# Screening crystals that contain mercury for a target minimum direct gap

In this example we search 15 crystals that contain mercury for one with a minimum direct gap of 2.681 eV, within 0.100 eV. Each candidate's minimum direct gap is calculated in turn with r2SCAN+D3(BJ) in VASP. Earlier calculations give the formation energy for every candidate, as shown here.

| candidate | formation energy (eV/atom) |
|---|---|
| HgO (P3_221) | -0.404 |
| Cd5HgSe3S3 (P3m1) | -0.670 |
| HgCl (I4/mmm) | -0.706 |
| K2Hg3Sn2S8 (C2) | -0.707 |
| HgI (I4/mmm) | -0.479 |
| GaHgSeS (P-6m2) | -0.293 |
| ZnHgSe2 (R3m) | -0.494 |
| Hg3AsSe3SI (P6_3mc) | -0.281 |
| Li2MgHgF6 (P4/mmm) | -2.503 |
| HgPbSe2 (R3m) | -0.247 |
| Hg2TeO3 (Pma2) | -0.712 |
| HgBr (I4/mmm) | -0.630 |
| HgO (P3_121) | -0.404 |
| HgSe (P3_221) | -0.241 |
| Hg3Bi2S2Cl8 (C2/m) | -0.917 |

We can use earlier results for crystals that contain mercury here: those with a higher formation energy mostly have a smaller minimum direct gap, so this guides the choice.

First, Hg3AsSe3SI: the calculation gives 1.646 eV. That is too low, so we pick a crystal with a lower formation energy: Hg2TeO3, whose formation energy is -0.712 eV/atom. It gives 2.722 eV. This lies within the tolerance, so we have found our crystal after two runs.